Using PET-MAD-S 1.6 in UPET 0.3.1, I calculate the density of one candidate at a time, looking among 11 crystals of three elements for a value of 5.78 g/cm³ within 0.20 g/cm³. Known values of the mean atomic mass for the candidates:

<table>
<tr><th>candidate</th><th>structure</th><th>mean atomic mass (u)</th></tr>
<tr><td>MgAuSn</td><td>half-Heusler</td><td>113.33</td></tr>
<tr><td>AlAuSe2</td><td>P3m1</td><td>95.47</td></tr>
<tr><td>HfSiO4</td><td>C2/m</td><td>45.10</td></tr>
<tr><td>NaLi2F3</td><td>P2/m</td><td>15.64</td></tr>
<tr><td>LaWB4</td><td>Cmmm</td><td>61.00</td></tr>
<tr><td>Ca3AsBr3</td><td>Pm-3m</td><td>62.12</td></tr>
<tr><td>CsSrF3</td><td>R-3c</td><td>55.50</td></tr>
<tr><td>HfTi3O8</td><td>Amm2</td><td>37.51</td></tr>
<tr><td>Ga2AsN3</td><td>R3</td><td>42.73</td></tr>
<tr><td>Si4GeC5</td><td>P3m1</td><td>24.50</td></tr>
<tr><td>In4Sb3N</td><td>Cm</td><td>104.82</td></tr>
</table>

Guide for the choice: in earlier results for crystals of three elements, crystals with a higher mean atomic mass have mostly had a higher density.

The search begins with NaLi2F3, with a density of 2.71 g/cm³.

That is too low, so I turn to a crystal with a higher mean atomic mass: LaWB4, at 61.00 u. It gives 8.87 g/cm³.

Drawing a straight line through the last two points, I expect the target at a mean atomic mass of roughly 38.25 u. I pick HfTi3O8 (37.51 u) and get 5.66 g/cm³.

It matches the target of 5.78 g/cm³, and I stop after three runs.